# Tuning the in-plane stress of Ba3Sc2HfO9 (P-3m1) by biaxial strain in the (0001) plane

We want the biaxial strain in the (0001) plane at which Ba3Sc2HfO9 (P-3m1) has an in-plane stress of 2.1 GPa, with a tolerance of 0.2 GPa. Each run is a SevenNet-0 calculation in SevenNet. For this question, the set of allowed settings is fixed: -1, -0.5, +0.5 and +1 %.

Run 1 is at -0.5 % and gives -1.0 GPa. At this point the result is too low. It is known that more stretching needs more tensile stress. Applying this, the next setting is +1 %, and the run gives 2.0 GPa. The value is close enough to the target of 2.1 GPa, so no further run is needed.